Using SevenNet with SevenNet-0+D3(BJ), we go through 9 crystals of space group P3m1, one at a time, to find a Young's modulus of 23.3 GPa within 1.0 GPa.

The table below lists the volume per atom for every candidate, taken from earlier calculations.

```
candidate	volume per atom (Å³)
MgHgTe2	34.094
HfSn3SeS7	22.419
Ga7InSe7S	25.014
MgZn2CdO4	13.130
Ga2In2Se3S	26.406
MgZnCd2S4	22.981
BaInAs	31.925
ZrSeS	22.836
Bi5SbSe6	28.999
```

Among crystals of space group P3m1, a larger volume per atom has mostly gone with a lower Young's modulus in earlier results, which helps us decide what to try.

1. First up is Bi5SbSe6. Its Young's modulus is 34.2 GPa.
2. Too high. We move to BaInAs, whose volume per atom is larger at 31.925 Å³, and get 22.8 GPa.

That meets the target of 23.3 GPa, and this crystal is the one we were after.